Finding a target ionisation energy among films with (11-20) faces

The task: find, among 12 films with (11-20) faces, a crystal whose ionisation energy equals 5.06 eV to within 0.07 eV. PBE calculations in VASP handle one candidate at a time. We take the crystal structures from an earlier relaxation with LDA. The table below lists the band gap for each candidate, taken from earlier calculations.

| candidate | crystal structure | film | band gap (eV) |
|---|---|---|---|
| GaInN2(11-20) | – | 8 Å, In at the surface | 0.819 |
| SiGe2Sn(11-20) | P3m1 | 4.1 Å, H-capped | 2.608 |
| Y3C2Br(11-20) | P-3m1 | 7.2 Å | 0.443 |
| MgSnN2(11-20) | R3m | 10.1 Å | 0.213 |
| Pb2TeSe(11-20) | R-3m | 4.4 Å | 1.267 |
| SbAs(11-20) | R3m | 6.1 Å | 0.201 |
| Ge2SnTe2Se(11-20) | P3m1 | 6.2 Å | 0.305 |
| MgSnSeS(11-20) | R3m | 3.9 Å | 2.307 |
| NaCNO(11-20) | R3m | 6.9 Å | 4.612 |
| GaInSb2(11-20) | R3m | 4.4 Å | 1.059 |
| Y2Ga5In3N10(11-20) | – | 8 Å, Y at the surface | 1.258 |
| AlGaSbAs(11-20) | P3m1 | 4.1 Å | 1.602 |

Earlier results on films with (11-20) faces guide the search. In that group, crystals whose band gap is larger mostly have a higher ionisation energy. The first candidate is Y3C2Br(11-20), and its ionisation energy comes out as 2.57 eV. That is too low, so we take a crystal with a larger band gap: NaCNO(11-20), with 4.612 eV. It gives 6.17 eV. The value lies above the target, so the next candidate has a smaller band gap: SiGe2Sn(11-20) at 2.608 eV, giving 5.42 eV. A straight line through the last two results places the target at a band gap of about 1.646 eV. Among the remaining candidates, AlGaSbAs(11-20) comes nearest, with 1.602 eV, and gives 5.33 eV. We need a smaller band gap and take Y2Ga5In3N10(11-20), with 1.258 eV. It returns 3.64 eV. A linear estimate from the last two results suggests a band gap of roughly 1.547 eV. The closest remaining candidate is Pb2TeSe(11-20) (1.267 eV), which yields 4.64 eV. After six runs, the search stops short of the target of 5.06 eV. Together, the rule and the results place the band gap between 1.267 eV and 1.602 eV, but no untried candidate lies in that interval. AlGaSbAs(11-20) comes closest, at 5.33 eV.